The question is which biaxial strain in the (001) plane gives Mg6CdFeO8 (P4/mmm) a mean nearest-neighbour distance of 2.138 Å, within 0.001 Å. It is answered by calculations with PET-OMat-S, carried out in UPET. Calculations are available only at the following settings: -0.5, 0, +0.5 and +1 %.

A first calculation at 0 % gives 2.134 Å.

This is too low, and one run does not show which way to move, so a second run is made at -0.5 %. It gives 2.138 Å.

This value is acceptable, being within the tolerance, and the search concludes with two runs in all.